We have 10 films that contain manganese to choose from. We want one with a net spin moment per atom of 1.11 μB, give or take 0.05 μB. Each candidate is calculated in turn with LDA (VWN) in FLEUR MaX-R8.1. The geometry of each crystal was relaxed earlier, using PBE. From earlier calculations, each candidate has a known density of states near the Fermi level. The table collects them.

| candidate | crystal structure | film | DOS within 0.2 eV of the Fermi level (states/eV per atom) |
|---|---|---|---|
| MnPt3(111) | Cu3Au type | 9.1 Å | 1.048 |
| MnBiSb3(110) | – | 8 Å, Bi at the surface | 0.660 |
| MnFeNi2(110) | Pmmm | 8.3 Å | 0.882 |
| MnFe2CoNi2(001) | P2/m | 6.1 Å | 0.896 |
| MnFeO2(001) | I4_1/amd | 8.9 Å | 0.682 |
| MnP(100) | – | 8 Å, P at the surface | 0.872 |
| MnSb4(110) | – | 8 Å, Sb at the surface | 0.595 |
| MnAlAu2(110) | Heusler | 9.0 Å | 0.496 |
| Mn3P2Te(100) | – | 8 Å, Te at the surface | 0.802 |
| MnCu5(001) | P2/m | 12.7 Å | 0.477 |

Earlier results for films that contain manganese link the two properties: a higher density of states near the Fermi level mostly comes with a larger net spin moment per atom. This holds for films that contain manganese, and we use it to guide the choice.

1. We start with MnBiSb3(110). The result is 0.69 μB.
2. The result is too low. We move to a higher density of states near the Fermi level and take Mn3P2Te(100) (0.802 states/eV per atom). It gives 1.14 μB.

That is close enough to 1.11 μB. This crystal is the one we wanted.